Finding the pressure that gives LiCl (wurtzite) a chosen density

The density of LiCl (wurtzite) is to be brought to 1.772 g/cm³, within 0.010 g/cm³, by choosing the pressure. r2SCAN calculations in GPAW are used. The possible settings are 0, 1, 2, 3 and 4 GPa. Values between them were not calculated.

A first calculation at 0 GPa yields 1.708 g/cm³. So far the value was too low. The search moved to 2 GPa because pressure raises the density. This run gave 1.825 g/cm³. A straight line through the last two runs reaches the target at about 1.1 GPa. The nearest available setting is 1 GPa. It gives 1.769 g/cm³. The result lies within the tolerance. No further runs were needed.